## Pressure as a control on the volume per atom of GaBP2 (P-4m2)

Calculations with PBE in GPAW are used to determine the pressure at which GaBP2 (P-4m2) has a volume per atom of 15.5 Å³, to within 0.1 Å³. No settings other than 0, 5, 10, 15 and 20 GPa were considered in the runs.

The first run, at 15 GPa, gives 14.5 Å³. The current value is too low, and the physics offers a clear guide here: pressure lowers the volume per atom. Following this, the search turns to 10 GPa, where the value is 14.9 Å³. The last step went in the right direction but not far enough, so the next run goes further, to 5 GPa. It gives 15.5 Å³. With the result now inside the tolerance, the search ends. It required three runs in all.